# Finding the pressure that gives GeSnTeS (P4/mmm) the mean nearest-neighbour distance we want

We run VASP 6.6.1 with SCAN on GeSnTeS (P4/mmm) and change the pressure until the mean nearest-neighbour distance lands on 2.8504 Å, within 0.0040 Å. We can only run calculations at 0, 2, 4 and 6 GPa, so those are the settings we have to work with.

The first run, at 0 GPa, gives 2.9108 Å.

Right now we are too high. Here the physics helps: pressure usually brings the atoms closer together. That points us to 2 GPa, which gives 2.8788 Å.

If we draw a straight line through the last two points, it reaches the target near 3.8 GPa. We run the closest available setting, 4 GPa, and get 2.8517 Å.

Close enough: the result sits within the tolerance, so the search ends here.